The lattice parameter a of AuPdSn8 (C222) should come to 6.41 Å, within 0.01 Å. The pressure that achieves this is sought with PBEsol in SIESTA 5.4.2. At 0, 2, 4 and 8 GPa a run is possible, and at no other setting.

At 0 GPa, the first result is 6.54 Å.

So far the result is too high, and pressure usually shortens the lattice parameters. That points to 4 GPa, which gives 6.42 Å. Here the search ends, since the result is within the tolerance.